The question here is at which pressure the mean nearest-neighbour distance of PtSn3Se2S6 (Cm) reaches 2.518 Å, within 0.001 Å. It is answered with PBE+D3(BJ) calculations in VASP. Calculations for this entry are available only at 0, 1, 2 and 3 GPa.

Starting at 3 GPa, the calculation gives 2.513 Å. Given that pressure usually brings the atoms closer together, a result that is too low calls for a move toward 2 GPa. The run there gives 2.518 Å. With this the result falls inside the tolerance, so no further runs are needed.